We asked at which strain along [0001] under uniaxial stress the mean nearest-neighbour distance of YCo3 (R-3m) reaches 2.5175 Å, to within 0.0008 Å, and answered this with PBEsol calculations in GPAW 26.7.0. The setting can take only the values 0, +0.8, +1.6 and +2.4 %, and no other values were available for the calculations.

Starting at 0 %, we obtain 2.5120 Å.

At this point the value is too low. It is known that stretching a crystal usually moves its atoms apart. Following this, we chose +1.6 %, which gives 2.5221 Å.

A straight line through the last two runs reaches the target at about +0.87 %. The nearest available setting is +0.8 %, which gives 2.5171 Å.

This is within the tolerance of the target, and the search ends here.